**The elastic constant C11 of crystals that contain germanium and the search for a target value**

For 15 crystals that contain germanium, an elastic constant C11 of 540.2 GPa is sought, within 10.0 GPa. One candidate at a time is calculated, using PET-OMat-S in UPET.

Earlier calculations give the following values of volume per atom for the candidates.

```
candidate   structure  volume per atom (Å³)
Hf4AlGeC2       P-6m2                 16.36
Mg2TiGeO6          R3                 10.33
Co3RuSi3Ge         R3                 11.89
VWSi3Ge          P4mm                 13.73
Ir4SiGe         P-6m2                 14.36
GeC3            P-4m2                  8.73
Ca3GeN          Pm-3m                 22.43
LaMnCoGe2       I-4m2                 18.03
GeSnTeSe          R3m                 28.49
Na2ZnGe         F-43m                 19.85
PtRuSiGe         P4mm                 14.83
CdNi2Au2Ge      P-6m2                 15.51
WSiGe          P4/nmm                 14.57
HfZn2Ge        P4/mmm                 16.57
MgGeN2            R3m                 12.32
```

Earlier results for crystals that contain germanium show that those with a larger volume per atom mostly have a lower elastic constant C11. This is used to guide the choice.

The first candidate is PtRuSiGe. Its elastic constant C11 comes out as 169.2 GPa.

This is too low. So a crystal with a smaller volume per atom is taken next: GeC3, with 8.73 Å³. It gives 534.6 GPa.

This crystal is accordingly the one looked for, and no further crystals are examined.